## Which of the crystals of the WC type that contain molybdenum has the wanted volume per atom

I searched 8 crystals of the WC type that contain molybdenum for a volume per atom of 15.5 Å³, allowing 0.2 Å³ either way, calculating one candidate at a time with MACE-MPA-0 in MACE 0.3.16. For all candidates the mean atomic mass was known beforehand, as listed here.

| candidate | mean atomic mass (u) |
|---|---|
| MoN | 55.0 |
| MoAs | 85.4 |
| MoB | 53.4 |
| AlMo | 61.5 |
| MoC | 54.0 |
| MoGe | 84.3 |
| MoP | 63.5 |
| MoSb | 108.9 |

Earlier results show that, among crystals of the WC type that contain molybdenum, a higher mean atomic mass mostly goes with a larger volume per atom. This guided which candidate I tried next.

I started with MoB, whose volume per atom came out as 11.3 Å³. Too low. I picked MoGe next, with a higher mean atomic mass of 84.3 u, and obtained 15.5 Å³. The value is close enough to 15.5 Å³, so this crystal is the one I wanted, found after two runs.